The question here is which of 13 crystals of space group Cm that contain tin has a Debye temperature of 304 K, within 10 K. The Debye temperature is calculated for one candidate at a time with PET-OMAD-S in UPET.

Values of the volume per atom, known from earlier calculations, are collected below for all candidates.

```
candidate,volume per atom (Å³)
Si3GeSnPb3,29.15
Pd8Ge4SnPb3,18.00
Ga2CdSnSb4,31.29
Si2SnC,17.45
Si6Ge5Sn,22.10
Na2HgSnSe3S,26.71
In2CdSnSb4,34.41
Au2HgSnSe3S,25.54
Si3Ge3SnC,19.31
Si3Ge5Sn2,23.86
Si4GeSnC6,11.47
Si11Sn,21.03
Tl2CdSnSb4,35.35
```

The choice of the next candidate draws on earlier results for crystals of space group Cm that contain tin: there, a larger volume per atom mostly accompanies a lower Debye temperature.

Starting with Na2HgSnSe3S, the calculation gives 144 K. Too low a result points to a smaller volume per atom, and Si6Ge5Sn, at 22.10 Å³, is calculated next, yielding 369 K. Drawing a straight line through the last two results places the target near a volume per atom of 23.43 Å³. The closest remaining candidate is Si3Ge5Sn2, with 23.86 Å³, which yields 306 K. Here the tolerance is met, and this crystal is the one that was looked for.